I want to find the biaxial strain in the (100) plane at which Ta4Co6CuRh (Cm) has a density of 13.20 g/cm³, within 0.01 g/cm³. For this I use SevenNet-l3i5 in SevenNet. Runs are possible at -2.4, -1.6, -0.8 and 0 %, and at no other settings.

The first run, at 0 %, gives 13.03 g/cm³.
So far the result is too low, and I know that stretching a crystal usually lowers its density. That points me to -0.8 %. It gives 13.12 g/cm³.
If the value changed linearly, the target would be reached at about -1.51 %. The closest available setting is -1.6 %. It gives 13.20 g/cm³.
The result lies within the tolerance of the target, so I am done after three runs.